Finding the biaxial strain in the (001) plane that gives AlGa2As3 (I-4m2) a set minimum direct gap

We want the biaxial strain in the (001) plane at which the minimum direct gap of AlGa2As3 (I-4m2) reaches 1.41 eV, within 0.03 eV. G0W0@PBE calculations in VASP answer this. We take the structures as relaxed with PBE. Only a fixed set of settings is available: 0, +1, +2 and +3 %.

We start at +1 %. The result is 1.24 eV.

Too low. To find the direction we need a second point. At +3 % the result is 0.90 eV.

A straight line through the last two runs reaches the target at about 0.0 %. The nearest available setting is 0 %. It gives 1.41 eV.

This is close enough. We end the search here.

Read the table from top to bottom to follow the runs as they happened.

```
strain (%)  minimum direct gap (eV)
1                              1.24
3                              0.90
0                              1.41
```